The question here is what share of Se replaced by S brings the formation energy of TaNbW2Se8 (Pmm2) to −0.676 eV/atom, to within 0.020 eV/atom. Calculations with PBE+D3(BJ) in GPAW answer it. For this check, the available settings are 0, 25, 62.5, 87.5 and 100 %, so the answer has to come from one of those.

The first calculation, at 25 %, gives −0.781 eV/atom.

That's too low, and one run doesn't show which way to go, so the next is at 0 %. It gives −0.688 eV/atom.

That is within the tolerance, so the search stops here.